Aim: find among 12 crystals that contain zirconium one whose formation energy is -1.069 eV/atom, within 0.100 eV/atom. Candidates are run one by one with MS-B86bl in VASP.

The table below gives the mean nearest-neighbour distance of every candidate, taken from earlier calculations.

```
candidate	mean nearest-neighbour distance (Å)
ZrCo (CsCl type)	2.77
ZrNi4Cu (F-43m)	2.48
Ba2ZrTiO6 (Fm-3m)	2.20
Zr2AlN (R-3m)	2.45
ZrInNi4 (F-43m)	2.56
ZrZnNi4 (F-43m)	2.50
ZrP (P6_3/mmc)	2.62
SrZrO3 (I4/mcm)	2.21
ZrNiGe (P6_3mc)	2.49
ZrNi4Sn (F-43m)	2.56
Sr2ZrHfO6 (I4/m)	2.20
ZrHfAl4 (F-43m)	2.80
```

Earlier results for crystals that contain zirconium show that those with a larger mean nearest-neighbour distance mostly have a higher formation energy, which guides the choice here.

1. The calculation for SrZrO3, the first candidate, gives -3.218 eV/atom.
2. Since that is too low, ZrInNi4 is run next for its larger mean nearest-neighbour distance (2.56 Å). It gives -0.402 eV/atom.
3. Linear estimate from the last two results: a mean nearest-neighbour distance of about 2.48 Å. The closest remaining candidate is ZrNi4Cu, at 2.48 Å, which gives -0.365 eV/atom.
4. The rule of thumb fails for ZrNi4Cu, whose result is further off than before. So more than mean nearest-neighbour distance is at work here. Carrying on. Since that is too high, Zr2AlN is run next for its smaller mean nearest-neighbour distance (2.45 Å). It gives -1.037 eV/atom.

With -1.037 eV/atom for Zr2AlN, the target of -1.069 eV/atom is met, and the search ends after four runs.